# Selecting one of the crystals of the NiAs type by its Fermi velocity

The question is which of 9 crystals of the NiAs type has a Fermi velocity of 8.423 ×10⁵ m/s, within 0.300 ×10⁵ m/s. The Fermi velocity was calculated for one candidate at a time, with LDA in FLEUR MaX-R8.1. These values refer to structures relaxed beforehand with PBEsol.

The mean atomic mass of each candidate is already known and is listed below.

| candidate | mean atomic mass (u) |
|---|---|
| CoB | 34.9 |
| CoAg | 83.4 |
| NiB | 34.8 |
| CrSe | 65.5 |
| PtSn | 156.9 |
| MoS | 64.0 |
| VN | 32.5 |
| AgPt | 151.5 |
| CdAu | 154.7 |

As a guide, earlier results for crystals of the NiAs type suggest that a higher mean atomic mass usually goes with a higher Fermi velocity, and candidates are chosen on that basis.

1. The calculation for NiB, the first candidate, gives 3.910 ×10⁵ m/s.
2. Since the result is below the target, I chose a crystal with a higher mean atomic mass, namely CoAg (83.4 u), which gave 2.743 ×10⁵ m/s.
3. For CoAg, the outcome departed from the target instead of approaching it, indicating that the mean atomic mass is only a rough guide. Since the result is below the target, I chose a crystal with a higher mean atomic mass, namely PtSn (156.9 u), which gave 9.556 ×10⁵ m/s.
4. A linear estimate from the last two results points to a mean atomic mass near 144.7 u. The closest remaining candidate is AgPt, at 151.5 u, which gives 8.491 ×10⁵ m/s.

That matches the target of 8.423 ×10⁵ m/s, so this crystal is the one looked for.